**Adjustment of the share of N replaced by As to reach a chosen lattice parameter a for CaMg2N2 (P-3m1)**

Target: a lattice parameter a of 4.167 Å for CaMg2N2 (P-3m1), within 0.040 Å. The setting varied is share of N replaced by As, and each run is carried out with PET-MAD-S 1.6 in UPET 0.3.1. Runs are possible at 0, 25, 75 and 100 % and at no other setting.

The search begins with a run at 0 %. The result is 3.539 Å. With the first run at the limit of the range giving too low a value, the remaining settings all lie on one side of it. Of these, 75 % is taken next. The result is 4.163 Å. As this falls within the tolerance, the search is complete after two runs.